**Adjusting the biaxial strain in the (110) plane to obtain a given strain normal to the plane in MnIr (P4/mmm)**

I looked for the biaxial strain in the (110) plane at which the strain normal to the plane of MnIr (P4/mmm) reaches 2.762 %, within 0.300 %, by calculating it with SevenNet-l3i5 in SevenNet 0.13.0. Only -2.4, -1.2, +1.2 and +2.4 % can be used as settings.

I started at +1.2 %, which gives -1.326 %. At this point the result was too low. It is known that a crystal that is stretched in a plane usually gets thinner across it, so the next run used -1.2 % and gave 1.293 %.

Drawing a straight line through the two most recent results puts the target at roughly -2.5 %. The nearest setting I can use is -2.4 %. It gives 2.579 %. This falls within the tolerance, which ends the search after three runs.